**Adjusting biaxial strain in the (001) plane to reach a target mean nearest-neighbour distance for Mg3FeB8 (Cmmm)**

Which biaxial strain in the (001) plane gives Mg3FeB8 (Cmmm) a mean nearest-neighbour distance of 1.9728 Å, within 0.0008 Å? Each run is a PET-OMat-S calculation in UPET. The available settings are 0, +0.5, +1 and +1.5 %, and no runs can be made at other values.

Initial setting 0 % gives 1.9567 Å. Current value: too low. It is known that stretching a crystal usually moves its atoms apart. This points to +0.5 % as the next setting, and it gives 1.9621 Å.

The last two points put the target near +1.49 % on a straight line. Run at +1.5 %, the nearest available, gives 1.9725 Å. This meets the target within the tolerance, and no further runs are needed.

The full set of runs follows, in order of execution.

\begin{tabular}{lr}
\hline
strain (\%) & mean nearest-neighbour distance (Å) \\
\hline
0 & 1.9567 \\
0.5 & 1.9621 \\
1.5 & 1.9725 \\
\hline
\end{tabular}